Which of 10 crystals that contain indium reaches an elastic constant C12 of 126 GPa, within 4 GPa? Candidates are calculated one after another with PBEsol in the unnamed plane-wave code.

For each candidate, the volume per atom is available from earlier calculations. The values are as follows.

| candidate | volume per atom (Å³) |
|---|---|
| InAuPd2 (P3m1) | 16.83 |
| SrMg2AlIn (I4mm) | 26.21 |
| ScInCdO4 (R3m) | 13.62 |
| In5SbAs3P (R3m) | 28.85 |
| In2Te5 (I4/m) | 33.20 |
| Al3In2As2P3 (R3m) | 23.31 |
| InMo3 (P4/mmm) | 16.65 |
| In2CuAsTe2 (I-4m2) | 29.14 |
| YSc3InN5 (R3m) | 12.05 |
| GaIn2SbAs2 (I-4m2) | 28.27 |

Earlier results for crystals that contain indium show that those with a larger volume per atom mostly have a lower elastic constant C12. This guides the choice of the next candidate. The first candidate is GaIn2SbAs2, with an elastic constant C12 of 27 GPa. InMo3 follows, chosen for its smaller volume per atom of 16.65 Å³. Result: 169 GPa. Al3In2As2P3 follows, chosen for its larger volume per atom of 23.31 Å³. Result: 48 GPa. A straight-line estimate gives a volume per atom of about 19.02 Å³. Of the remaining candidates, InAuPd2 at 16.83 Å³ is nearest. Result: 125 GPa. The target is met within the tolerance, and this crystal ends the search.